For Mg5CdTe6 (C2), I need the strain along [010] under uniaxial stress that brings the volume per atom to 27.334 Å³, within 0.020 Å³. The runs use PET-MAD-S 1.6 in UPET 0.3.1. I have no settings other than -1, 0, +1 and +2 % to work with.

First run, at 0 %: 27.188 Å³. I need to correct a value that is too low. Given that stretching a crystal usually gives it more volume, the setting to try is +2 %. It yields 27.478 Å³. From a straight line through the last two runs: about +1.0 %. Next run at +1 %, the closest I can use. Result: 27.338 Å³. This result is within the tolerance, so no further runs are needed.

The runs described above, in the order they were made:

```
strain (%)  volume per atom (Å³)
0                         27.188
2                         27.478
1                         27.338
```